Calculations with G0W0@PBEsol in VASP 6.6.1 were performed for one candidate at a time, in order to identify among 12 crystals that contain indium one whose minimum direct gap is 2.862 eV, within 0.100 eV. Relaxation of the crystal structures had been carried out with PBE before these calculations. For all candidates, the mean atomic mass is known in advance, as listed below.

| candidate | structure | mean atomic mass (u) |
|---|---|---|
| InPS3 | Immm | 48 |
| GaInN2 | P-4m2 | 53 |
| InP | wurtzite | 73 |
| Sc2GaInO6 | P-3m1 | 37 |
| AlInO3 | R3c | 38 |
| Al3InN4 | P-6m2 | 31 |
| GaInP2 | P-4m2 | 62 |
| AlInP2 | P-4m2 | 51 |
| AlInO3 | P6_3/mmc | 38 |
| AlGa2InP4 | Pm | 51 |
| Al3InSb4 | Pmm2 | 85 |
| ScInO3 | P6_3/mmc | 42 |

Earlier results for crystals that contain indium show that those with a higher mean atomic mass mostly have a smaller minimum direct gap. This relation was used to guide the choice of candidates.

1. The search was begun with AlInO3 (R3c), for which 3.848 eV was obtained.
2. A crystal with a higher mean atomic mass was needed after this high value, and AlInP2, at 51 u, was calculated, giving 2.274 eV.
3. According to a linear estimate, a mean atomic mass of about 46 u is required. The nearest candidate left is InPS3, at 48 u, which gave 2.818 eV.

The result matches the target of 2.862 eV, and the search among the crystals was ended.